The search here runs through 13 crystals that contain molybdenum, looking for a maximum zone-centre phonon frequency without LO shift of 686.1 cm⁻¹ within 30.0 cm⁻¹. Each candidate is calculated in turn with PET-OMAD-S, using UPET.

As a starting point, here is the mean nearest-neighbour distance of each candidate from earlier calculations.

| candidate | structure | mean nearest-neighbour distance (Å) |
|---|---|---|
| TiAl4Mo | Amm2 | 2.6813 |
| W4Mo3 | Fmm2 | 2.7181 |
| HfMoC | R3m | 2.1543 |
| TaMoC2 | P-3m1 | 2.2148 |
| HfMoSi | P-62m | 2.6065 |
| WMoSiC | Pmm2 | 2.2750 |
| Na2TiMoO6 | R3 | 1.9394 |
| HfMo3N4 | P-3m1 | 2.1756 |
| V2Ru3MoSi3 | Amm2 | 2.4290 |
| Li2HfMoO6 | R3 | 1.9357 |
| NbWMo5 | Fmm2 | 2.7064 |
| MoSeO6 | P6/mmm | 1.8356 |
| Ti2MoCN2 | I4/mmm | 2.1064 |

Earlier results for crystals that contain molybdenum show that those with a larger mean nearest-neighbour distance mostly have a lower maximum zone-centre phonon frequency without LO shift, which helps guide the choice.

To begin, W4Mo3 is calculated. Its maximum zone-centre phonon frequency without LO shift is 243.3 cm⁻¹. Below the target, then. Next in line is HfMoC, chosen for its smaller mean nearest-neighbour distance of 2.1543 Å, and it gives 697.3 cm⁻¹. That matches the target of 686.1 cm⁻¹, so this crystal is the one sought.